Target: a density of 5.432 g/cm³ for VC (WC type), within 0.010 g/cm³, set by biaxial strain in the (0001) plane. Runs use MACE-MPA-0 in MACE 0.3.16. Settings other than -2, -1, 0, +1 and +2 % are not available.

First run: 0 %, with 5.536 g/cm³.

Because stretching a crystal usually lowers its density, a value that is too high calls for a move to +1 %. That setting gives 5.459 g/cm³.

Moving further in the same direction, a run at +2 % gives 5.384 g/cm³.

No setting meets the tolerance. The target 5.432 g/cm³ lies between the results for +1 % and +2 %, but neither is close enough. The nearest is +1 %, with 5.459 g/cm³. Linear interpolation reaches the target at about +1.4 %.

Below, the same runs appear in the order in which they were carried out.

```
strain (%)  density (g/cm³)
0                     5.536
1                     5.459
2                     5.384
```